The 15 crystals of space group Cm that contain selenium considered here are calculated one at a time with PBEsol in the unnamed code, until one gives a bulk modulus of 60.69 GPa within 2.00 GPa. Values of the mean nearest-neighbour distance from earlier calculations are given for each candidate in the table below.

```
candidate      mean nearest-neighbour distance (Å)
ZnCdHg4Se6                                  2.5602
CdCu2SiSeO3                                 1.8997
ZnHg3Te2Se2                                 2.6105
Ge2SnTe2Se                                  2.7871
Cu2HgSiSeS3                                 2.2498
GeSn2TeSe3                                  2.7850
Li2GeSe3                                    2.3453
MgZn3Se4                                    2.4532
CdCu2SnSeS3                                 2.3436
ZnBe2CdTe2Se2                               2.3691
Zn2Cd4Te3Se3                                2.5629
Cu2HgGeTeSeS2                               2.3701
CaCu2SnSe3S                                 2.4034
Zn3HgSe4                                    2.4656
Zn2TeSe                                     2.4874
```

For crystals of space group Cm that contain selenium, earlier calculations indicate that the bulk modulus is mostly lower where the mean nearest-neighbour distance is larger. The selection of candidates follows this trend.

1. The first calculation, for GeSn2TeSe3, yields 46.56 GPa.
2. The result falls short of the target. The next candidate is therefore ZnHg3Te2Se2, whose mean nearest-neighbour distance is smaller at 2.6105 Å, and it yields 48.03 GPa.
3. With the result below the target, Zn3HgSe4 follows, having a mean nearest-neighbour distance of 2.4656 Å, which is smaller. Its result is 60.18 GPa.

After three runs, Zn3HgSe4 gives 60.18 GPa, which is within tolerance.